Search over pressure for a target density in SiC (P6_3/mmc)

For SiC (P6_3/mmc), the pressure is adjusted until the density comes to 2.66 g/cm³, within 0.02 g/cm³. The density is calculated with rev-vdW-DF2 in VASP. Runs are available only at 0, 2, 4 and 8 GPa.

Run one is at 0 GPa and gives 2.29 g/cm³. The last result was too low. The next setting was chosen on the side indicated by a known effect. That effect is that pressure raises the density. With 4 GPa, the value is 2.52 g/cm³.

The last two runs, joined by a straight line, point to about 6.4 GPa. The next run is at 8 GPa, the nearest setting. It gives 2.66 g/cm³. The target of 2.66 g/cm³ is reached within the tolerance. The search ends here after three runs.